Finding the biaxial strain in the (001) plane at which NbAlPb2O6 (Pmm2) has the desired minimum direct gap

The question is at which biaxial strain in the (001) plane the minimum direct gap of NbAlPb2O6 (Pmm2) reaches 1.011 eV, within 0.030 eV. I answered it with LDA calculations in PySCF. Calculations can only be done at -1.5, -0.75, 0 and +1.5 %.

Starting at 0 %, the result is 1.239 eV. That is too high, and one run does not show which way to go, so the second run is at -0.75 %. It gives 1.439 eV. The straight line through the two most recent points crosses the target at about +0.86 %. Running at +1.5 %, the nearest option, gives 1.015 eV. That is within the tolerance, so the search stops here.